Among 12 crystals that contain indium, one with a band gap of 1.29 eV to within 0.10 eV is sought. Candidates are calculated one after another, using G0W0@PBE in VASP. Before these calculations, all structures were relaxed with r2SCAN.

The table below gives the known mean atomic mass of every candidate.

\begin{tabular}{lr}
\hline
candidate & mean atomic mass (u) \\
\hline
YSc2InO6 (R3) & 39 \\
AlIn2As3 (Imm2) & 80 \\
AlInAs2 (P-4m2) & 73 \\
Ga2InP3 (I-4m2) & 58 \\
AlGa2InSb4 (Pmm2) & 96 \\
Sc3InN4 (Pm-3m) & 38 \\
Ga2In2AsP3 (Pm) & 67 \\
ScInN2 (Pmn2\_1) & 47 \\
CaAlInTe2S2 (C2) & 72 \\
AlIn3P4 (Cm) & 62 \\
GaIn3As2P2 (Pmm2) & 78 \\
ScAl2InN4 (P4mm) & 34 \\
\hline
\end{tabular}

The selection relies on a trend seen in earlier results for crystals that contain indium: a higher mean atomic mass mostly accompanies a smaller band gap.

The first calculation, for AlGa2InSb4, gives 0.70 eV. As the result lies below the target, AlIn2As3 is chosen next for its lower mean atomic mass of 80 u. It yields 0.95 eV. A straight line through the last two results places the target at a mean atomic mass of about 58 u. Of the remaining candidates, Ga2InP3 comes closest, at 58 u, and gives 1.91 eV. A linear estimate from the last two results puts the target near a mean atomic mass of 72 u. The nearest remaining candidate is CaAlInTe2S2 (72 u), which yields 3.42 eV. The result for CaAlInTe2S2 moved away from the target, contrary to the rule of thumb, so the mean atomic mass alone does not determine the outcome. The search continues. As the result lies above the target, GaIn3As2P2 is chosen next for its higher mean atomic mass of 78 u. It yields 0.70 eV. The last two results, taken on a straight line, reach the target at a mean atomic mass of approximately 77 u. The candidate closest to this value is AlInAs2 (73 u), for which the result is 1.31 eV. The value is within the tolerance of the target, so this is the crystal that was looked for, and six runs were needed.